**Which pressure gives the lattice parameter c we want for TiSi2 (Fddd)**

Goal: find the pressure that brings the lattice parameter c of TiSi2 (Fddd) to 8.5323 Å, give or take 0.0030 Å. Method: PBE, code: CP2K 2026.2. Calculations can be done at 0, 1.5, 3 and 4.5 GPa, and at no other setting.

At 0 GPa the result is 8.5538 Å. The value so far is too high. Since pressure usually shortens the lattice parameters, the next setting to try is 1.5 GPa, which gives 8.5313 Å. This is within the tolerance, and the search is complete after two runs. By interpolation between the runs, 8.5323 Å exactly corresponds to about 1.43 GPa.